## Adjusting the share of Si replaced by As to reach a required lattice parameter a of Si2Sn (I-4m2)

For Si2Sn (I-4m2), the share of Si replaced by As is sought at which the lattice parameter a comes to 4.204 Å (within 0.009 Å). Calculations with PBE in VASP were used for this. Runs can only be performed at the following settings: 0, 5, 12.5 and 25 %.

A first calculation was made at 25 %, giving 4.322 Å. 12.5 % was taken next, giving 4.208 Å. This follows because the first run, made at an extreme setting, was too high, so only settings on one side were left. This falls within the tolerance, so the search is complete after two runs.